Out of 11 crystals that contain cadmium, which one comes to a formation energy of -0.508 eV/atom, within 0.060 eV/atom? We check the candidates one after another with PBEsol in GPAW. To guide the search, the mean atomic mass of each candidate is listed below:

| candidate | structure | mean atomic mass (u) |
|---|---|---|
| Y3AlCdS7 | P6_3 | 52.54 |
| Cd6SbAs3 | R-3m | 102.10 |
| ZnCd2Hg2S5 | Cm | 85.17 |
| CdHg2Te2Se | Imm2 | 141.29 |
| HgCdTe2 | R3m | 142.05 |
| HfCd2SnO6 | Cm | 61.80 |
| MnCdSeS | R3m | 69.59 |
| CdHg2TeSe2 | Imm2 | 133.19 |
| MgCd2S3 | I-4m2 | 57.55 |
| MgZn4CdO6 | Cm | 41.19 |
| ZrCdSb2 | R3m | 111.79 |

Past results for crystals that contain cadmium point the way, since a higher mean atomic mass in these crystals has mostly come with a higher formation energy. The first candidate is MgZn4CdO6, with a formation energy of -1.582 eV/atom. That falls short of the target, which points to a higher mean atomic mass. The choice is Cd6SbAs3, with a mean atomic mass of 102.10 u, and it comes out at 0.128 eV/atom. The linear estimate from the last two results is a mean atomic mass of about 79.45 u. That makes ZnCd2Hg2S5, with 85.17 u, the nearest remaining match, and it gives -0.501 eV/atom. That settles it: this crystal is the one we were after.